# Bulk modulus across crystals that contain antimony: locating a match

Task: among 14 crystals that contain antimony, find one with a bulk modulus of 72.0 GPa, within 1.0 GPa. The bulk modulus is calculated one candidate at a time with PET-MAD-S 1.6 in UPET.

The volume per atom of every candidate is known from earlier calculations and listed below.

\begin{tabular}{lr}
\hline
candidate & volume per atom (Å³) \\
\hline
In4Sb3N (P-4m2) & 28.89 \\
Na2Mg2SbAs (Pmma) & 25.00 \\
Cu3SbS4 (P1) & 18.95 \\
SrHfBiSb (R3m) & 31.01 \\
Al4InSb2P3 (Cm) & 24.85 \\
Al4SbAsP2 (R3m) & 23.18 \\
Al2GaInSbAs3 (P2\_1) & 25.68 \\
Ga5SbAs2P2 (Imm2) & 22.85 \\
B4Sb2AsP (P-42m) & 15.18 \\
Al3Ga2SbP4 (Cm) & 21.95 \\
In2CuSbS2 (I-4m2) & 25.32 \\
Al2GaSb2As5 (Cm) & 25.69 \\
AlGa3Sb2As2 (Pmm2) & 25.84 \\
AlGaBiSb (Pmm2) & 30.68 \\
\hline
\end{tabular}

Among crystals that contain antimony, those with a larger volume per atom mostly have a lower bulk modulus, according to earlier results. The choice follows that.

1. A first run on Na2Mg2SbAs returns a bulk modulus of 29.3 GPa.
2. Too low. A crystal with a smaller volume per atom comes next: B4Sb2AsP, at 15.18 Å³. It gives 126.1 GPa.
3. Joining the last two results by a straight line points to a volume per atom of roughly 20.67 Å³. Al3Ga2SbP4 lies nearest with 21.95 Å³ and yields 71.5 GPa.

That matches 72.0 GPa within the tolerance, so this is the crystal.